Matching a target minimum direct gap within a set of sheets that contain selenium

We want to find, among 15 sheets that contain selenium, one with a minimum direct gap of 2.06 eV (within 0.09 eV). Each candidate is calculated in turn using r2SCAN+D3(BJ) in VASP. The mean nearest-neighbour distance values below come from earlier calculations, one for each candidate.

| candidate | form | mean nearest-neighbour distance (Å) |
|---|---|---|
| Ga6TeSe5 | single layer | 2.4586 |
| HfSn2Se5S | 2 layers | 2.6503 |
| BiSbTeSe2 | turned 180°, Se over Se | 2.8956 |
| ScSb3Te2Se4 | 2 layers | 2.7865 |
| Ga4SeS3 | single layer | 2.3475 |
| MoSe2 | 2 layers | 2.5352 |
| Mo4Se5S3 | single layer | 2.4517 |
| Pt4Se7S | 2 layers | 2.4707 |
| AlSe | 5 layers | 2.4481 |
| Zr2TiSe6 | single layer | 2.6189 |
| Ga4TeSe3 | single layer | 2.4689 |
| W2TeSe2S | 2 layers | 2.5013 |
| ZrSeS | 5 layers | 2.6052 |
| BiSb3Te2Se4 | single layer | 2.8131 |
| W2Se3S | 3 layers | 2.4676 |

To choose the next candidate, it helps that for sheets that contain selenium a larger mean nearest-neighbour distance has mostly gone with a smaller minimum direct gap in earlier results.

I started with BiSb3Te2Se4, whose minimum direct gap comes out as 1.25 eV. Too low, so the next choice is HfSn2Se5S, whose mean nearest-neighbour distance is smaller at 2.6503 Å. The result is 1.24 eV. For HfSn2Se5S the result moved away from the target, which shows that the mean nearest-neighbour distance alone is not a reliable guide. Since the result is too low, I moved to a crystal with a smaller mean nearest-neighbour distance, namely Pt4Se7S (2.4707 Å), which gives 0.90 eV. The result for Pt4Se7S moved away from the target, against the rule of thumb, so the mean nearest-neighbour distance is not the only thing that matters here. Since the result is too low, I moved to a crystal with a smaller mean nearest-neighbour distance, namely Ga4SeS3 (2.3475 Å), which gives 2.89 eV. From a straight line through the two most recent results, the target should sit at a mean nearest-neighbour distance of about 2.3989 Å. The best match left is AlSe at 2.4481 Å, giving 2.57 eV. This is too high. Going to a larger mean nearest-neighbour distance leads to Ga4TeSe3, at 2.4689 Å, which gives 2.10 eV. With this result the crystal counts as a match for 2.06 eV, and no further candidates need to be checked.